PET-OMAD-S calculations in UPET 0.3.1 are used to find, among 12 crystals that contain phosphorus, one with a Debye temperature of 293.74 K. A result within 9.00 K counts as a match. Candidates are calculated one by one.

Earlier calculations provide these values of the volume per atom:

```
candidate    structure  volume per atom (Å³)
Ga4SbAsP2           Cm                22.674
Nb3AsP2             Cm                16.109
AlIn2SbP2        I-4m2                26.215
Ga2In2Sb3P       P-42m                29.052
Y2PS            P4/mmm                21.172
AlWPC             P3m1                15.254
ScAl2B5P8           Cm                14.554
Al4Ga3As2P5        R3m                21.009
La4P3N           Pm-3m                25.034
AlIn4AsP4          R3m                24.890
Ga5SbAs2P2         R3m                22.683
TaReMoP3           P-6                14.385
```

The choice is guided by earlier results for crystals that contain phosphorus. In these, a larger volume per atom mostly comes with a lower Debye temperature. The search starts with Y2PS. The result is 400.01 K. The result is above the target. The next candidate should have a larger volume per atom. AlIn2SbP2, at 26.215 Å³, gives 243.75 K. By a straight line through the last two results, the target lies at a volume per atom of about 24.602 Å³. Among those not yet calculated, AlIn4AsP4 is closest, with 24.890 Å³. Its result is 293.50 K. The crystal meets the target. No further candidates are needed.